Using PBEsol in ABINIT 10.8.3, we look for the biaxial strain in the (010) plane at which the minimum direct gap of HfTiO4 (Pc) equals 3.44 eV to within 0.01 eV. Keep in mind that calculations are available only at -1.5, -1, -0.5 and 0 %, so the answer has to be one of these settings.

The first run, at 0 %, gives 3.38 eV. A value that is too low at an extreme setting leaves only one direction open. Accordingly, -1 % was examined next, and it gave 3.49 eV. Fitting a straight line to the last two results suggests -0.55 %. Rounding to the nearest available setting, we run -0.5 % and get 3.44 eV. That is close enough to the target of 3.44 eV, and the search ends after three runs.